We look for the pressure that brings the band gap of AlBN2 (P-3m1) to 4.28 eV (tolerance 0.02 eV), calculating with PBE0@PBE in GPAW. Before these calculations, all structures had been relaxed with PBE+D3(BJ). Runs are only possible at the settings 0, 0.5, 1 and 2 GPa.

The first run, at 0.5 GPa, gives 4.15 eV. This falls short of the target. A run at 1 GPa is needed to see which way to go, and it yields 4.08 eV.

From a linear estimate the target lies at about −0.43 GPa. Running at the nearest setting, 0 GPa, yields 4.27 eV. That is close enough to the target of 4.28 eV, and no further runs are needed.

All runs from this page are collected below in the order they were carried out.

| pressure (GPa) | band gap (eV) |
|---|---|
| 0.5 | 4.15 |
| 1 | 4.08 |
| 0 | 4.27 |